This study seeks the pressure that brings the density of Ru (hcp) to 12.89 g/cm³, within 0.03 g/cm³, by means of WC calculations with SIESTA 5.4.2. Calculations could be carried out only at 0, 4, 8, 12 and 16 GPa.

A first calculation is made at 4 GPa, giving 12.60 g/cm³.

The current value is too low. As pressure raises the density, the appropriate next setting is 8 GPa, for which the calculation returned 12.74 g/cm³.

The straight line through the preceding two runs meets the target at roughly 12.3 GPa. At the nearest available setting, 12 GPa, the result is 12.87 g/cm³.

This value lies within the tolerance, and the search therefore ends after three runs.